## Finding the pressure that gives SrZrAl2O6 (I-42m) a target lattice parameter a

We look for the pressure at which SrZrAl2O6 (I-42m) has a lattice parameter a of 5.1803 Å, within 0.0100 Å, and run MACE-MPA-0 calculations in MACE 0.3.16 to find it. A run is possible at 0, 2.5, 5 and 10 GPa, and at no setting in between or beyond.

At 10 GPa, the first calculation yields 5.1600 Å. So far the result is too low. Because pressure usually shortens the lattice parameters, the next run uses 2.5 GPa and obtains 5.2360 Å. The target lies between the results at 2.5 GPa and 10 GPa, so the next run goes to 5 GPa, between them. It gives 5.2088 Å. Between 5 GPa and 10 GPa the result passes the target of 5.1803 Å, but both values stay outside the tolerance and no further setting is available. The best result is 5.1600 Å, at 10 GPa. A straight line through the two results reaches the target at about 7.9 GPa.